The question is at which thickness of a film with (010) faces the band gap of ZnSiN2 (Pna2_1) reaches 2.86 eV, within 0.01 eV. I answered it with LDA calculations in SIESTA 5.4.2. The crystal structures were relaxed beforehand with PBEsol, not with the method used for these values. The settings available are 6.2, 9.4, 12.5 and 15.6 Å. No other values can be run.

The run at 9.4 Å is the starting point, and it yields 2.74 eV. This falls short of the target. To find out which way to move, the next run is at 6.2 Å, and it comes out at 2.62 eV.

That step went the wrong way, so the next run is on the other side, at 15.6 Å. It gives 2.86 eV. This is within tolerance. The answer is 15.6 Å, giving 2.86 eV, found after three runs.

Below is a summary of every calculation mentioned above, listed in the order it was done.

| thickness (Å) | band gap (eV) |
|---|---|
| 9.4 | 2.74 |
| 6.2 | 2.62 |
| 15.6 | 2.86 |